Here the task is to find the biaxial strain in the (0001) plane that brings the volume per atom of LiNbO2 (P6_3/mmc) to 9.86 Å³, with a tolerance of 0.01 Å³. The runs are done with PBE in VASP. The runs I have available cover -0.5, 0, +0.5 and +1 % and nothing in between.

To start, I take 0 % and get 9.71 Å³. The current result is too low. I use the fact that stretching a crystal usually gives it more volume, so +0.5 % is the natural next step. It gives 9.79 Å³. The linear estimate from the last two runs is about +0.94 %. The nearest setting I can use is +1 %, and there I obtain 9.87 Å³. This is close enough to the target of 9.86 Å³, and the search ends after three runs.